## Adjusting pressure to bring YGa2 (P6/mmm) to a target mean nearest-neighbour distance

Target for YGa2 (P6/mmm): a mean nearest-neighbour distance of 2.639 Å, within 0.002 Å. I vary the pressure and calculate each setting with PBEsol in the unnamed code. The settings available to me are 0, 1, 2 and 4 GPa, and no others.

First run at 0 GPa: 2.648 Å. The last result is too high, and pressure usually brings the atoms closer together. I therefore chose 1 GPa as the next setting. Result: 2.639 Å. This is close enough to 2.639 Å, and the search ends.